### Finding the pressure that gave AlInAs2 (R3m) a set lattice parameter a

Goal: a lattice parameter a of 4.02 Å (within 0.01 Å) for AlInAs2 (R3m), to be reached by adjusting the pressure. All runs used PBEsol in VASP 6.6.1. The runs were limited to 0, 2, 4 and 8 GPa. No other settings were possible.

A first calculation at 0 GPa gave 4.16 Å. Since the value was too high and pressure usually shortens the lattice parameters, the setting was moved to 2 GPa. That run gave 4.12 Å. The last two results, joined by a straight line, put the target near 7.0 GPa. The next run was at 8 GPa, the closest available, and gave 4.02 Å. The result lay within the tolerance, so the search stopped there.